The aim is to find the biaxial strain in the (001) plane that brings the in-plane stress of KLaRu2O6 (P4/mmm) to 4.0 GPa with a tolerance of 0.9 GPa. Calculations are carried out at the PBEsol level in VASP. No settings other than -3, -1.5, +1.5 and +3 % were included in the calculations.

Starting at -1.5 %, we obtain -4.6 GPa. The result to date is too low. It is established that more stretching needs more tensile stress, so the search continues with +1.5 %, for which a value of 4.0 GPa is obtained. This value meets the target within the tolerance, and no further calculations are required.